Calculations with PBEsol, performed in the unnamed plane-wave code, are used to determine the biaxial strain in the (001) plane at which LaH2 (fluorite) attains a minimum optical phonon frequency of 816.9 cm⁻¹, within 2.0 cm⁻¹. The admissible settings for a run are limited to 0, +1, +2 and +3 %.

The initial run is made at 0 % and gives 837.8 cm⁻¹.

At the limit of the range the value obtained was higher than required. The search therefore moves inward to +1 %, for which the calculation gives 828.4 cm⁻¹.

The straight line through the two most recent points crosses the target at about +2.2 %. A run at +2 %, the nearest available setting, gives 817.7 cm⁻¹.

As this is within the tolerance of the target value, no further runs were made. The search required three runs.

The table below lists each run in the sequence in which it was performed.

```
strain (%)  min. optical phonon at Γ (cm⁻¹)
0                                     837.8
1                                     828.4
2                                     817.7
```